Adjusting biaxial strain in the (11-20) plane to reach a target density in Cd5HgTe3S3 (P3m1)

The task is to find the biaxial strain in the (11-20) plane that brings the density of Cd5HgTe3S3 (P3m1) to 5.837 g/cm³ within 0.010 g/cm³. To this end, calculations were performed with Stillinger-Weber in LAMMPS. Only the settings -1, 0, +1 and +2 % are open to calculation in the present work.

The initial run was made at 0 % and produced 5.899 g/cm³. It is established that stretching a crystal usually lowers its density. Given that the value so far is too high, the next setting to examine is +1 %, and its result is 5.832 g/cm³.

The result is within the tolerance, so no further runs are required. If the runs are interpolated, 5.837 g/cm³ exactly is expected at approximately +0.93 %.